This entry tracks a search for the biaxial strain in the (11-20) plane that brings the minimum direct gap of AlBP2 (R3m) to 1.417 eV, within 0.006 eV, using PBEsol calculations in Quantum ESPRESSO. Bear in mind that we can only look at -1.5, -1, -0.5 and 0 %, since those are the settings for which runs can be done here.

At 0 %, the starting point, the result is 1.452 eV.

The first run sat at one end of the available settings and its value came out too high. That leaves only the settings on one side, so the next run uses −1 %, which gives 1.382 eV.

A straight line through the last two runs reaches the target at about −0.50 %. The nearest available setting is −0.5 %, which gives 1.421 eV.

The search is finished: the result lies within the tolerance, reached in three runs.